Tuning the mean nearest-neighbour distance of Ag2F (CdI2 type) by share of F replaced by O

This entry seeks the share of F replaced by O at which Ag2F (CdI2 type) has a mean nearest-neighbour distance of 2.38 Å. A deviation of 0.01 Å is accepted. The runs use r2SCAN in VASP. Only the settings 0, 25, 50, 75 and 100 % are available for runs.

A first calculation at 75 % yields 2.32 Å. The value is too low. One run gives no direction. The second run, at 50 %, yields 2.34 Å. The last step went the right way but not far enough. The next run is further on, at 25 %. It gives 2.38 Å. This lies within the tolerance, and the search ends.